# A search through crystals that contain rhodium for a given density

The task is to find a crystal among 8 crystals that contain rhodium whose density is 10.6 g/cm³. A deviation of 0.1 g/cm³ is allowed. We calculate one candidate after another with r2SCAN in VASP 6.6.1.

For all candidates, the mean atomic mass is known in advance. It is listed below.

| candidate | structure | mean atomic mass (u) |
|---|---|---|
| Al2NiRh | Heusler | 53.9 |
| Ti5Al6Rh | P4/mmm | 42.0 |
| La2InRh2 | P4/mbm | 119.7 |
| RhSb3 | Im-3 | 117.0 |
| Al6NiRh2Ru3 | Cmmm | 60.8 |
| Cu2AgRh | Heusler | 84.5 |
| RhRu7 | P-6m2 | 101.3 |
| CuRh | Cmmm | 83.2 |

Among crystals that contain rhodium, a higher mean atomic mass mostly goes with a higher density. This is known from earlier results. It guides the choice of candidates.

RhRu7 is calculated first. Its density is 12.4 g/cm³.

We are above the target. Next is CuRh, with a lower mean atomic mass of 83.2 u. Its result is 10.6 g/cm³.

The result is close enough to the target. This crystal is the answer.